## Finding the strain along [001] under uniaxial stress that gives MgS (rock salt) a chosen longitudinal speed of sound

Let me now determine at which strain along [001] under uniaxial stress the longitudinal speed of sound of MgS (rock salt) equals 7.350 km/s to within 0.010 km/s. I calculate it with PBEsol, running Quantum ESPRESSO 7.5. Runs are possible at 0, +1, +2 and +3 %, and at no other settings.

At +3 % I obtain 7.313 km/s. Since the first run sat at the edge of the range and fell short, I can only move in one direction. I take +2 % and obtain 7.385 km/s. The search stops here without success. The results for +2 % and +3 % enclose 7.350 km/s, but both fall outside the tolerance. Of the two, +2 % comes closest with 7.385 km/s. A linear estimate between them gives about +2.5 %.